The question was at which strain along [11-20] under uniaxial stress the uniaxial stress of Pd3Pb2S2 (R-3m) reached 0.8 GPa, within 0.1 GPa. I answered it with calculations using PET-MAD-S 1.6 in UPET. Only the settings -2, -1, +1 and +2 % were available for runs, so I could not check anything in between.

The starting point was -1 %, and the run there gave -0.5 GPa. The result so far was too low, and more stretching needs more tensile stress. That pointed to +1 % as the next setting, which gave 0.4 GPa.

From a linear estimate based on the last two runs, the target lay at about +1.9 %. I used +2 %, the nearest setting available, and got 0.8 GPa. Since that was close enough to 0.8 GPa, no further runs were needed.